This entry records a search for the share of As replaced by P at which PdAs2 (C2/c) has a formation energy of -0.315 eV/atom, to within 0.010 eV/atom. All runs use PBEsol in SIESTA. It should be recorded that runs were possible at 0, 25, 50, 75 and 100 % and at no other settings.

A first calculation was made at 100 %. It gave -0.465 eV/atom.
Because the first run was made at the extreme setting and its result was too low, the search can proceed in one direction only. The run at 50 % followed and gave -0.319 eV/atom.
The result agrees with the target of -0.315 eV/atom within the tolerance, so no further runs are needed. The search took two runs.